## Selecting from crystals of four elements by volume per atom

We look among 10 crystals of four elements for one with a volume per atom of 26.48 Å³, within 0.60 Å³. The volume per atom is calculated for one candidate at a time, with LDA in CP2K.

We already know the mean atomic mass of all candidates. The table shows it.

| candidate | mean atomic mass (u) |
|---|---|
| ZnHgAsBr (R3m) | 105 |
| Y6GaPbB2 (P4/mmm) | 83 |
| Ge2Sb2Te3Se2 (Cm) | 103 |
| LaTiSnO6 (I-4) | 45 |
| Ga4InSbP4 (R3m) | 64 |
| Mg5ZnSeS5 (P2) | 36 |
| Y2ScGaN4 (P4mm) | 44 |
| MgGaInO4 (R3m) | 39 |
| Ge3Sb2Te3Se3 (C2/m) | 98 |
| GaInCu2S4 (I-4) | 55 |

For crystals of four elements, mean atomic mass and volume per atom mostly rise together in earlier results. A higher mean atomic mass therefore suggests a larger volume per atom.

The first candidate is MgGaInO4. Its volume per atom comes out at 11.52 Å³. Since this is too low, a crystal with a higher mean atomic mass is taken next: Ge2Sb2Te3Se2, with a mean atomic mass of 103 u, which gives 27.96 Å³. The last two results suggest, by a linear estimate, a mean atomic mass of about 97 u. Ge3Sb2Te3Se3 is closest among those left, at 98 u. It yields 26.07 Å³. This crystal is the one sought, and the search stops.